## Control of static permittivity in BeBr2 (Ibam) by share of Br replaced by I

The aim is to find the share of Br replaced by I that brings the static permittivity of BeBr2 (Ibam) to 4.24 with a tolerance of 0.04. Calculations are carried out at the PBE+D3(BJ) level in the unnamed plane-wave code. The settings considered here are limited to 0, 25, 50, 75 and 100 %.

Starting at 75 %, we obtain 4.64. As the result lies above the target and the direction of change is not yet known, a second calculation is carried out at 25 %. It gives 4.22. The target is reproduced within the tolerance, and the search terminates at this point. Interpolating between the calculated points, the target of 4.24 itself would be attained at about 27.4 %.